## Matching a target band gap across crystals of space group P-3m1

For 11 crystals of space group P-3m1, HSEsol calculations in VASP 6.6.1 determine the band gap one crystal at a time until one matches 0.89 eV within 0.20 eV. We take the crystal structures from relaxations carried out with r2SCAN.

Below, we list the mean atomic mass that is already known for each candidate.

```
candidate   mean atomic mass (u)
LuYAl2O6                      41
LaLuAl2O6                     46
Ba3SeO2                       87
HgPt2Se3                     138
SiGe                          50
CaZn2Sb2                      83
GeSn                          96
Cs3Sn2PbI9                   132
HgPb2Te3                     166
CaBe2P2                       24
YScAl2O6                      28
```

Among crystals of space group P-3m1, a higher mean atomic mass mostly goes with a smaller band gap, according to earlier results. The search uses this to pick candidates.

First, we calculate HgPt2Se3 and obtain 0.00 eV. Too low, so we choose Cs3Sn2PbI9, whose mean atomic mass is lower at 132 u. Its result is 1.01 eV. This crystal meets the target, and the search ends.